# Determination of the thickness of a film with (110) faces that gives TiAl (P4/mmm) a specified mean nearest-neighbour distance

The objective is a mean nearest-neighbour distance of 2.7943 Å for TiAl (P4/mmm), to within 0.0010 Å, by adjusting the thickness of a film with (110) faces. Each run is an EAM calculation in LAMMPS. Calculations are available only at the following settings: 6, 10, 14 and 17.9 Å.

The search begins at 10 Å, which gives 2.8074 Å. Since the result exceeds the target and the direction is not yet known, a further run is made at 6 Å, giving 2.7946 Å. This is within the tolerance of the target, and the search ends.